# Searching films with (100) faces for a target ionisation energy

The question is which of 10 films with (100) faces reaches an ionisation energy of 3.357 eV, with a tolerance of 0.100 eV. r2SCAN calculations in VASP test one candidate at a time. Earlier calculations supply the band gap for all candidates, which are listed here.

```
candidate         crystal structure              film  band gap (eV)
Al2Ga3Sb4As(100)               Imm2             8.6 Å            0.8
In3SbAs2(100)                 I-4m2             4.4 Å            1.3
SrCaTi2O6(100)                I-42m             8.1 Å            2.8
Na2TeO3(100)                   Pma2            15.9 Å            2.9
InHO2(100)                   Pmn2_1             6.7 Å            2.2
In3AsP2(100)                   Imm2             4.2 Å            2.0
Ga2O3(100)                     C2/m            17.9 Å            2.9
Hg5TeSe4(100)                 I-4m2             6.6 Å            0.8
Ge2Sn(100)                     C2/m  12.6 Å, H-capped            0.4
NaAlGe(100)                  P4/nmm            12.4 Å            0.2
```

The choice rests on earlier results for films with (100) faces, in which a larger band gap mostly comes with a higher ionisation energy.

The first candidate is InHO2(100), and its ionisation energy comes out as 6.914 eV. Too high, so the search moves to a smaller band gap. NaAlGe(100), at 0.2 eV, gives 3.363 eV. This crystal meets the target within the tolerance, which ends the search.